# Finding the biaxial strain in the (100) plane that gives Ga3In2As2P3 (Cm) the wanted minimum direct gap

This search concerns Ga3In2As2P3 (Cm). We want the biaxial strain in the (100) plane at which its minimum direct gap is 0.380 eV, within 0.005 eV. All runs use LDA in GPAW. The crystal structures were relaxed beforehand with another method, PBE. You can run the calculation at -2.25, -1.5, -0.75 and 0 %, but at no other setting.

We start at 0 %. The result is 0.278 eV. Our first run took an end setting. The value came out too low. So we can only move in one direction. We try −1.5 % and get 0.357 eV. We draw a straight line through the last two results. It meets the target at about −1.94 %. We run at −2.25 %, the closest setting we have, and get 0.383 eV. The result is within the tolerance. The search is done.